### Memo: strain along [100] under uniaxial stress needed to reach a target band gap for SiGeO4 (Cmmm)

To find the strain along [100] under uniaxial stress that brings the band gap of SiGeO4 (Cmmm) to 3.00 eV (within 0.01 eV), a series of PBEsol calculations was run in VASP 6.6.1. Runs are available only at -1.5, -0.75, 0, +0.75 and +1.5 %.

First, at 0 %: 3.04 eV. Too high. With only one point the direction is unclear, so +0.75 % was tried next, giving 3.00 eV. This lies within tolerance of the target of 3.00 eV, and the search ends after two runs.